## A target band gap among crystals of two elements

Among 10 crystals of two elements, we search for one with a band gap of 1.156 eV within 0.100 eV. Candidates are computed one by one using PBEsol+D3(BJ) in Quantum ESPRESSO. Geometry relaxation had been carried out with r2SCAN+D3(BJ) before these calculations. For every candidate, mean atomic mass is known in advance:

| candidate | mean atomic mass (u) |
|---|---|
| HgF (wurtzite) | 109.79 |
| Bi2Se (P-3m1) | 165.64 |
| CuI (P4/nmm) | 95.22 |
| SrO (P4/nmm) | 51.81 |
| HgF (I4/mmm) | 109.79 |
| HgI2 (P4_2/nmc) | 151.46 |
| CdCl2 (R-3m) | 61.10 |
| SnO (P4/nmm) | 67.35 |
| CuI (P3m1) | 95.22 |
| BaO (P4/nmm) | 76.66 |

Earlier results for crystals of two elements indicate that those with a higher mean atomic mass mostly have a smaller band gap, which is used to guide the search. First in line is SnO, with a band gap of 0.000 eV. Next is SrO, whose mean atomic mass of 51.81 u is lower. Its result is 3.345 eV. The linear estimate for mean atomic mass is about 61.98 u. Of the remaining candidates, CdCl2 (61.10 u) is nearest and returns 3.314 eV. The search concluded without a match. Based on the results obtained and the rule guiding the selection, the desired crystal should have a mean atomic mass between 61.10 u and 67.35 u, yet none of the remaining untried candidates falls within this range. The closest computed value, 0.000 eV, was found for SnO.